The question here: at what pressure does the maximum zone-centre phonon frequency without LO shift of LiH (rock salt) reach 741.8 cm⁻¹, within 20.0 cm⁻¹? We answer it with LDA calculations in Quantum ESPRESSO. Keep in mind that the runs are limited to 0, 5, 10 and 20 GPa.

At 0 GPa, the first result is 649.3 cm⁻¹.
We started at the edge of the range and landed too low. From here the search can only go one way, so we try 10 GPa. This gives 830.2 cm⁻¹.
The last two runs, joined by a straight line, point to roughly 5.1 GPa. We take 5 GPa, the nearest option, which gives 751.3 cm⁻¹.
This is within the tolerance, and no further runs are needed.